Calculations with r2SCAN+D3(BJ) in VASP locate the pressure at which the lattice parameter c of Cd2AsCl (P3m1) comes to 5.441 Å, accepting a deviation of 0.010 Å. We compute this quantity only at 0, 1.5, 3, 4.5 and 6 GPa.

The search begins at 1.5 GPa, which yields 6.433 Å. So far the value is too high. The known trend that pressure usually shortens the lattice parameters points toward 4.5 GPa, and the run there produces 5.480 Å.

Since the step points in the right direction but is too small, the next run is at 6 GPa. It yields 5.447 Å. This run satisfies the tolerance and completes the search.